# Search for the pressure that gives H2C3S2 (P2_1/c) a target minimum direct gap

Target: a minimum direct gap of 1.26 eV for H2C3S2 (P2_1/c), within 0.05 eV, reached by adjusting the pressure. Each run is an r2SCAN+D3(BJ) calculation in the unnamed code. Only the settings 0, 2, 4, 6 and 8 GPa can be used for runs.

At 4 GPa, the first result is 1.01 eV. The value is too low, and the direction to go is not yet clear. A second run at 8 GPa gives 0.75 eV. A straight line through the two latest results meets the target at about 0.2 GPa. The setting 0 GPa is taken as nearest and gives 1.41 eV. A straight line through the last two runs reaches the target at about 1.8 GPa. The nearest available setting, 2 GPa, gives 1.17 eV. 0 GPa and 2 GPa are neighbouring settings. The target of 1.26 eV lies between their results, but neither is within the tolerance. The closest is 2 GPa, with 1.17 eV. Linear interpolation between the two results puts the target at about 1.2 GPa.